Among 8 crystals that contain copper, we seek a crystal whose net spin moment per atom equals 0.4 μB to within 0.1 μB. Candidates are calculated one after the other with PBE, using Quantum ESPRESSO 7.5.

The following table lists the candidates together with their mean nearest-neighbour distance, taken from earlier calculations.

```
candidate            mean nearest-neighbour distance (Å)
CoCu2Au (F-43m)                                    2.595
Ni2CuO4 (spinel)                                   1.949
Co2CuAg (P-6m2)                                    2.565
In2Cu2O5 (P6_3/mmc)                                2.031
ZnCuF4 (I4/mcm)                                    1.976
MnZnAlCu (P4mm)                                    2.601
AlCoCuPt (P4mm)                                    2.514
Li2CuMo2O8 (P-1)                                   1.858
```

Among crystals that contain copper, a larger mean nearest-neighbour distance has mostly gone with a larger net spin moment per atom in earlier results, and the choice is made accordingly. For MnZnAlCu, the first candidate, the calculation gives 0.6 μB. Too high a result calls for a smaller mean nearest-neighbour distance. The candidate AlCoCuPt, at 2.514 Å, gives 0.3 μB. Since this crystal matches the target of 0.4 μB, the search concludes with it.